At which pressure does the mean nearest-neighbour distance of TaSe2 (P6_3/mmc) reach 2.558 Å, within 0.001 Å? Calculations with LDA in GPAW answer this. Only a discrete set of settings can be examined here, namely 0, 1, 2 and 4 GPa.

At 0 GPa, the starting point, the result is 2.567 Å.

The value so far is too high. Since pressure usually brings the atoms closer together, the next setting lies on the side that corrects this, and it is 2 GPa. It gives 2.558 Å.

This lies within the tolerance of the target, so the search ends after two runs.